For InTlB2O6 (R-3), the biaxial strain in the (11-20) plane was varied to bring the band gap to 1.956 eV, within 0.006 eV. Each run was an MS2 calculation in GPAW 26.7.0. For the geometry, structures that had previously been relaxed with r2SCAN were used. Calculations could be done only for the settings -3, -2, -1 and 0 %, and no values between or beyond these were available.

The search began at 0 %, with a result of 1.847 eV. Since the first run had been at the end of the available settings and its value was too low, the remaining candidates all lay on one side. Running -2 % next gave 1.926 eV. A straight line through the last two runs reached the target at about -2.8 %. The nearest available setting was -3 %, which gave 1.958 eV. This met the target of 1.956 eV within the tolerance, so the search was complete.